### Adjustment of strain along [0001] under uniaxial stress to reach a prescribed band gap for Ga5InAsP5 (P3m1)

For Ga5InAsP5 (P3m1), the strain along [0001] under uniaxial stress giving a band gap of 1.400 eV within 0.010 eV is located with HSE06@PBE calculations in GPAW 26.7.0. Relaxation of the crystal structures had been carried out with PBE in advance. Results can be obtained at -1, 0, +1 and +2 % and at no intermediate or additional settings.

The first run, at +2 %, gives 1.302 eV.

With the end of the range already tried and found too low, the remaining settings all lay on one side. Of these, +1 % was chosen next. It gave 1.406 eV. With this, 1.400 eV is matched within the tolerance after two runs, and the search is closed.